The question was at which strain along [0001] under uniaxial stress the band gap of Pb7Se3S4 (R-3m) reached 0.479 eV, within 0.007 eV. We answered it with PBE calculations in SIESTA. The answer had to come from runs at 0, +0.75, +1.5 and +2.25 %. Those were the only settings allowed.

A first run at 0 % came out at 0.521 eV.

The first run sat at the edge of the available settings, and its value came out too high. That left one side to search. +0.75 % came next and gave 0.475 eV. The result was close enough to the target of 0.479 eV. The search ended after two runs.